Comparing films with (001) faces that contain boron against a target net spin moment per atom

Among 11 films with (001) faces that contain boron, we look for one with a net spin moment per atom of 0.977 μB, within 0.030 μB, calculating each candidate separately with PBEsol in Quantum ESPRESSO. For each candidate, the density of states near the Fermi level is already available from earlier calculations.

\begin{tabular}{lrrr}
\hline
candidate & crystal structure & film & DOS within 0.2 eV of the Fermi level (states/eV per atom) \\
\hline
FeB(001) & Cmcm & 7.4 Å & 0.790 \\
Fe2MoB4(001) & Immm & 12.5 Å & 0.514 \\
Mg2MnB6(001) & C2/m & 12.3 Å & 0.327 \\
Ga2Fe5B3(001) & – & 7 Å, Ga at the surface & 0.708 \\
MnB(001) & Pnma & 6.1 Å & 0.756 \\
FeCoMoB4(001) & – & 12 Å, Fe at the surface & 0.351 \\
Fe5B3P2(001) & – & 7 Å, P at the surface & 0.627 \\
Co3B(001) & Pnma & 10.9 Å & 1.047 \\
MnCoMoB4(001) & – & 12 Å, Mn at the surface & 0.426 \\
Al2Fe5B3(001) & – & 7 Å, Al at the surface & 0.657 \\
Fe4B3(001) & C2/c & 3.7 Å & 0.811 \\
\hline
\end{tabular}

Among films with (001) faces that contain boron, a higher density of states near the Fermi level mostly goes with a larger net spin moment per atom, according to earlier results. The search uses this to choose the next candidate. The search begins with Al2Fe5B3(001). Its net spin moment per atom is 0.617 μB. The value falls short of the target, so the next choice is Fe4B3(001), whose density of states near the Fermi level is higher at 0.811 states/eV per atom. Its result is 0.995 μB. With this result, the search has found its crystal after two runs.